To find the biaxial strain in the (0001) plane at which the volume per atom of ZnCdHg2Te2S2 (P3m1) is 26.573 Å³, within 0.070 Å³, I ran a series of calculations with LDA in VASP. Bear in mind that the calculations can be set up at -2, -1, 0, +1 and +2 % and at no other settings.

My starting point was 0 %, and the result there was 27.288 Å³. The value so far was too high, and since stretching a crystal usually gives it more volume, the next setting had to lie on the side that corrects this. I chose -1 %, which gave 26.951 Å³. From a linear estimate based on the last two runs, the target should lie near -2.1 %, so I went to the nearest available setting, -2 %, and got 26.616 Å³. Since this lies within the tolerance, the search was complete after three runs.